We look for the biaxial strain in the (0001) plane at which TaNbW5Mo (R3m) has a volume per atom of 16.240 Å³. A deviation of up to 0.030 Å³ is accepted. Each run is an r2SCAN calculation with VASP. Only the settings -1.6, -0.8, 0, +0.8 and +1.6 % are available for runs.

We start at 0 %. The result is 16.357 Å³. The search stands at a value that is too high. It is known that stretching a crystal usually gives it more volume. Following that, the next setting is -1.6 %. It gives 16.103 Å³.

A linear estimate from the last two points puts the target near -0.74 %. We run -0.8 %, the closest setting. It gives 16.224 Å³. This value is close enough to the target of 16.240 Å³. The search took three runs.